### Finding a crystal with a required mean nearest-neighbour distance among crystals of four elements

Our question is which of 14 crystals of four elements has a mean nearest-neighbour distance equal to 1.87 Å, within a tolerance of 0.04 Å. We answer it by calculating one candidate at a time, with PBEsol in the unnamed plane-wave code. For every candidate the mean atomic mass is already known, as listed in the following table.

```
candidate     structure  mean atomic mass (u)
Zr2Cr2ReW          C2/m                   109
GaIn3Sb3N            Pm                    99
Ta2Nb3MoC6         P3m1                    67
CoCu2Ag3Sn6       P-3m1                   102
TaGaCd2P4          Pmm2                    75
TiVFeO5            Amm2                    29
HfTiIr2Si4           Pm                    90
Ti6Ta5NbAl12     I4/mmm                    67
InB2SbP2           P3m1                    53
NaYAg5Ir5          Cmm2                   134
Sr3ZrIrO7          I4mm                    55
K4Na2MnCl8       I4/mmm                    36
ZnAlNO           Pca2_1                    31
LiGaMo2O8           P-1                    33
```

It helps to know a trend seen in earlier results for crystals of four elements: a higher mean atomic mass usually comes with a larger mean nearest-neighbour distance. We rely on this trend when picking candidates.

For the first run we choose K4Na2MnCl8, and obtain 2.78 Å. Because this is too high, the next run is for TiVFeO5, a crystal with a lower mean atomic mass (29 u). It yields 1.88 Å. This crystal meets the target within the tolerance, which concludes the search.